Worked solution: matching the basal-plane lattice thermal conductivity at 300 K of GaN (wurtzite) by choice of biaxial strain in the (0001) plane

The task is to find the biaxial strain in the (0001) plane that brings the basal-plane lattice thermal conductivity at 300 K of GaN (wurtzite) to 153.8 W/(m K) within 3.0 W/(m K). I use PET-OMat-S in UPET 0.3.1 for each run. For the calculations, I am limited to 0, +0.8, +1.6 and +2.4 %.

My first calculation is at +1.6 %, and the result is 133.2 W/(m K).

The value is below the target. To learn which direction raises it, I run a second point at +0.8 % and get 152.7 W/(m K).

The result lies within the tolerance, and I end the search.